Finding the biaxial strain in the (001) plane that gives Ca2SeSO6 (Pmn2_1) a chosen volume per atom

This search looks for the biaxial strain in the (001) plane that gives Ca2SeSO6 (Pmn2_1) a volume per atom of 14.795 Å³, to within 0.020 Å³. Each run is a PBE calculation in Quantum ESPRESSO. Runs can be made at 0, +1.2, +2.4 and +3.6 % only.

A first calculation at 0 % yields 14.637 Å³. The result so far was too low. Since stretching a crystal usually gives it more volume, the next run used +2.4 %. It gave 14.931 Å³. A linear estimate from the last two runs puts the target near +1.3 %. The closest setting is +1.2 %, which gives 14.787 Å³. This is within the tolerance, and the search ended.